This page follows a search among 12 crystals that contain copper for a density of 7.746 g/cm³, within 0.300 g/cm³. Each candidate gets its own LDA calculation in the unnamed plane-wave code. For each candidate we already know the mean atomic mass, as listed below.

| candidate | mean atomic mass (u) |
|---|---|
| Al6CoCuMo (I4mm) | 42.26 |
| Mg14FeCuO16 (P4/mmm) | 22.36 |
| Sc3HfCu8 (R3m) | 68.48 |
| Al4Cu15 (P4/mmm) | 55.85 |
| PrMg2Cu9 (P6_3/mmc) | 63.45 |
| Co4Ni3Cu (Pmmm) | 59.42 |
| Ti2CuIr (P2_1/m) | 87.88 |
| Cu3Pt (P2/m) | 96.43 |
| GaCu3 (Cu3Au type) | 65.09 |
| Cu2O (Pn-3m) | 47.70 |
| Cu3Au4PdSn4 (C2/m) | 129.98 |
| Cu2SeO (C2) | 55.52 |

For crystals that contain copper, earlier results link a higher mean atomic mass to a higher density in most cases, and we pick candidates accordingly.

1. Our first calculation, for GaCu3, yields 9.340 g/cm³.
2. The result is too high. Next comes Cu2O, whose mean atomic mass is lower at 47.70 u, and it yields 6.570 g/cm³.
3. Fitting a straight line to the last two results gives about 55.08 u for the mean atomic mass. The closest candidate left is Cu2SeO (55.52 u), which yields 6.515 g/cm³.
4. The result for Cu2SeO moves away from the target, against the rule of thumb, so the mean atomic mass does not decide everything. Since the value is too low, we try PrMg2Cu9, which has a higher mean atomic mass (63.45 u). It gives 7.722 g/cm³.

This crystal meets the target of 7.746 g/cm³, so the search ends after four runs.